**MoTe4Br (P-1): solving for the pressure that yields a given effective electron mass**

At what pressure does MoTe4Br (P-1) reach an effective electron mass of 0.343 mₑ, to within 0.005 mₑ? To find out, we run r2SCAN+D3(BJ) calculations in GPAW 26.7.0 at several settings. The set of settings that can be run is fixed to 0, 1, 2 and 4 GPa.

We start at 0 GPa and get 0.436 mₑ.

With the first run at the end of the range already too high, every remaining candidate lies on one side. The workflow picks 1 GPa and obtains 0.398 mₑ.

A linear estimate from the last two runs suggests 2.4 GPa. The nearest setting on offer is 2 GPa, and it gives 0.376 mₑ.

Going by a straight line through the two latest results, the target should be at roughly 3.5 GPa. So we take 4 GPa, the nearest available, and obtain 0.346 mₑ.

Since the value is within the tolerance, the workflow stops at this point.